Finding the right strain along [11-20] under uniaxial stress for a chosen Fermi velocity in WMoN2 (P3m1)

At which strain along [11-20] under uniaxial stress does the Fermi velocity of WMoN2 (P3m1) reach 3.54 ×10⁵ m/s, give or take 0.01 ×10⁵ m/s? Calculations with PBE in VASP 6.6.1 can answer that. Runs are possible at -0.5, 0, +0.5 and +1 %, and at no other settings.

To begin with, a run at +0.5 % gives 3.48 ×10⁵ m/s. Since the result falls short and one run says nothing about the direction, we try +1 %, which gives 3.45 ×10⁵ m/s. Drawing a straight line through the last two results puts the target near −0.50 %. We take −0.5 %, the closest setting on offer, and get 3.54 ×10⁵ m/s. That is close enough, and the search ends.